**Searching crystals that contain arsenic for a given band gap**

Among 12 crystals that contain arsenic, one with a band gap of 2.925 eV, within 0.100 eV, is wanted. Calculations with HSE06+D3(BJ)-ATM in the unnamed code treat one candidate at a time. The calculations start from structures relaxed with another method, PBE.

The mean atomic mass of every candidate is already known. The table lists it.

| candidate | structure | mean atomic mass (u) |
|---|---|---|
| Al2Ga2SbAs2P | P2 | 62.00 |
| Ba2Cd2BiAsF2 | P2_1/m | 102.67 |
| Al3GaSbAs2P | Cm | 56.66 |
| Mg4As2O9 | P-3c1 | 26.07 |
| Al4SbAs2P | P-42m | 51.31 |
| In4SbAs3 | P3m1 | 100.73 |
| AlIn3As2P2 | Pmm2 | 72.90 |
| AlGa3SbAs2P | Cm | 67.34 |
| Ta4As3P | C2 | 122.44 |
| Ba2Cd2BiAsF2 | P4mm | 102.67 |
| AlIn3As2P2 | Amm2 | 72.90 |
| Mg4As2O9 | P-3 | 26.07 |

Among crystals that contain arsenic, a higher mean atomic mass has in earlier results mostly gone together with a smaller band gap. The search draws on this tendency. A first calculation for Ba2Cd2BiAsF2 (P2_1/m) gives a band gap of 1.023 eV. This is too low, so a crystal with a lower mean atomic mass comes next. It is Al3GaSbAs2P, with a mean atomic mass of 56.66 u, and it gives 1.179 eV. The value lies below the target. A lower mean atomic mass is called for, and Mg4As2O9 (P-3), at 26.07 u, gives 2.941 eV. With this result the target is met within the tolerance. This crystal is the answer, and the search took three runs.